## A target Young's modulus among crystals that contain indium

Which of 12 crystals that contain indium has a Young's modulus of 40 GPa, within 8 GPa? I calculate the Young's modulus with PBEsol in the unnamed plane-wave code, one candidate at a time.

Earlier calculations give the mean nearest-neighbour distance of each candidate, listed in the table below.

| candidate | mean nearest-neighbour distance (Å) |
|---|---|
| In3Ru2Pb (Pmna) | 2.751 |
| InBPN (R3m) | 1.809 |
| AlGaIn2S6 (R3) | 2.445 |
| InCuSe2 (I-42d) | 2.449 |
| In5Sb4As (R3m) | 2.764 |
| Al3GaIn2P6 (Cm) | 2.385 |
| Sc2GaInO6 (P-6m2) | 2.029 |
| YScInN3 (P3m1) | 2.305 |
| Sc2InN3 (Immm) | 2.221 |
| Ba2InOsO6 (Fm-3m) | 2.166 |
| In2Cu2SeS3 (C2) | 2.345 |
| LiIn2CuTe4 (I-4) | 2.638 |

Among crystals that contain indium, a larger mean nearest-neighbour distance mostly goes with a lower Young's modulus, as earlier results show. This tells me which candidate to try.

1. The first candidate is Sc2GaInO6. Its Young's modulus comes out as 173 GPa.
2. To bring the value down, I go to a crystal with a larger mean nearest-neighbour distance: InCuSe2 (2.449 Å). It gives 61 GPa.
3. Too high, so the next candidate should have a larger mean nearest-neighbour distance. I pick LiIn2CuTe4, with 2.638 Å, which gives 39 GPa.

This candidate is the one I wanted, found after three runs.